Our target is an electron affinity of 1.49 eV, within 0.10 eV, among 10 films with (010) faces. Candidates are calculated one at a time with PBEsol in GPAW with local orbitals. We used structures that had previously been relaxed with r2SCAN.

The following table collects the band gap for each candidate, as obtained in earlier calculations.

| candidate | crystal structure | film | band gap (eV) |
|---|---|---|---|
| CaH2(010) | Pnma | 7.1 Å | 3.030 |
| HfTiS4(010) | Cmmm | 8.4 Å | 0.270 |
| Ge6TeSe5(010) | Cm | 5.9 Å | 1.111 |
| ZnCd2Te2Se(010) | Imm2 | 6.6 Å | 1.167 |
| In4AsP3(010) | Cm | 4.2 Å | 1.961 |
| PbTe(010) | NiAs type | 7.7 Å | 0.645 |
| Ge2BiSbTe5(010) | Cm | 9.1 Å | 0.159 |
| Zn5Te4Se(010) | Cm | 4.2 Å | 2.628 |
| Cd3SeS2(010) | Imm2 | 12.6 Å | 1.231 |
| ScOF(010) | P2_1/c | 7.7 Å | 2.829 |

Earlier work on films with (010) faces shows that their band gap and electron affinity mostly move in opposite directions: a larger band gap tends to mean a smaller electron affinity. This informs our choice. For Zn5Te4Se(010), the first candidate, we obtain 2.83 eV. The result exceeds the target, which points to a larger band gap. We therefore take CaH2(010) (3.030 eV) and obtain 1.51 eV. That result lies within the tolerance, which makes this crystal the one sought. The search took two runs in total.